The task is to find which of 11 crystals with the rock-salt structure has a density of 5.69 g/cm³, within 0.20 g/cm³. The density is calculated for one candidate at a time with rSCAN in GPAW. We already have the mean atomic mass for all candidates, as listed here.

| candidate | mean atomic mass (u) |
|---|---|
| BaO | 77 |
| InTe | 121 |
| FeO | 36 |
| ZrC | 52 |
| CaS | 36 |
| WN | 99 |
| ScC | 28 |
| SnTe | 123 |
| KF | 29 |
| CoSi | 44 |
| GaAs | 72 |

For crystals with the rock-salt structure, earlier results suggest that the density is mostly higher when the mean atomic mass is higher. The choice of candidates follows this trend. For the first candidate, KF, the calculation gives 2.61 g/cm³. The result is below the target. We move to a crystal with a higher mean atomic mass, ZrC at 52 u, and obtain 6.61 g/cm³. Fitting a straight line to the last two results places the target at a mean atomic mass of about 47 u. CoSi, at 44 u, is the closest of those left, and its result is 5.80 g/cm³. Since this matches 5.69 g/cm³ within the tolerance, the search ends with this crystal.